### Finding the biaxial strain in the (100) plane that gives HfTi3O8 (Cmmm) a chosen volume per atom

We look for the biaxial strain in the (100) plane that brings the volume per atom of HfTi3O8 (Cmmm) to 10.4 Å³, with a tolerance of 0.1 Å³, using r2SCAN calculations in VASP. Calculations can only be run at the following settings: -3, -1.5, 0, +1.5 and +3 %.

A first run at 0 % yields 10.9 Å³.

At this stage the value is too high. We know that stretching a crystal usually gives it more volume, so we move to −1.5 % and obtain 10.7 Å³.

From a straight line through the two most recent points, the target lies near −3.7 %. At −3 %, the nearest available setting, the result is 10.4 Å³.

The target of 10.4 Å³ is met within the tolerance, and the search ends here.

The table below lists every run described above, in the order in which they were carried out.

```
strain (%)  volume per atom (Å³)
0                           10.9
−1.5                        10.7
−3                          10.4
```